Which of 12 crystals of three elements has a volume per atom of 13.62 Å³, to within 0.40 Å³? The volume per atom is calculated for one candidate after another with RPBE in the unnamed plane-wave code.

The mean atomic mass is already known for each candidate and is listed below.

| candidate | structure | mean atomic mass (u) |
|---|---|---|
| Ti3AlC | Pm-3m | 36.52 |
| CoCN | R3m | 28.32 |
| TaSbSe | P4/mmm | 127.23 |
| BaTiO3 | cubic perovskite | 46.64 |
| Li2RuN2 | P-3m1 | 28.59 |
| BaTiO3 | P4mm | 46.64 |
| BaZrO3 | cubic perovskite | 55.31 |
| ZrReH | P4/nmm | 92.81 |
| ScTl2Co3 | P6/mmm | 105.09 |
| KMgF3 | cubic perovskite | 24.08 |
| Pd3PbC | Pm-3m | 107.69 |
| AlCo3C | Pm-3m | 43.16 |

Earlier results for crystals of three elements show that those with a higher mean atomic mass mostly have a larger volume per atom. This guides the choice among the candidates. For the first candidate, Pd3PbC, the volume per atom comes out at 16.20 Å³. Since the result is too high, ZrReH is chosen next for its lower mean atomic mass of 92.81 u, and it gives 13.51 Å³. Being within the tolerance, this crystal concludes the search.